At which thickness of a film with (11-20) faces does MgBeO2 (P3m1) reach an ionisation energy of 5.50 eV, within 0.01 eV? We answer that by running PBEsol calculations in Quantum ESPRESSO. Keep in mind that the choices are 4.5, 7.5, 10.5 and 13.5 Å. We can't do a run at any other setting.

We start at 13.5 Å and get 5.23 eV. Here the first run already used the outermost setting and landed too low. With only one side left to try, we take 7.5 Å, and the result is 5.35 eV. That moved us toward the target but not all the way, so we push on to 4.5 Å. It gives 5.49 eV. That's within the tolerance of the target, so we can stop here.